I am searching for the biaxial strain in the (0001) plane that brings the mean nearest-neighbour distance of PbSbAsO6 (P312) to 1.9932 Å, within 0.0010 Å. Each run is a PBE calculation in GPAW. My runs have to be done at one of -1, 0, +1 and +2 %.

The first run, at 0 %, gives 1.9774 Å. Result is too low. From physics, stretching a crystal usually moves its atoms apart. Next I ran +1 %, and it gave 1.9855 Å. A straight line through the last two runs reaches the target at about +2.0 %. The nearest setting available is +2 %, which gives 1.9939 Å. Good enough: the result is within tolerance, and I made three runs in total.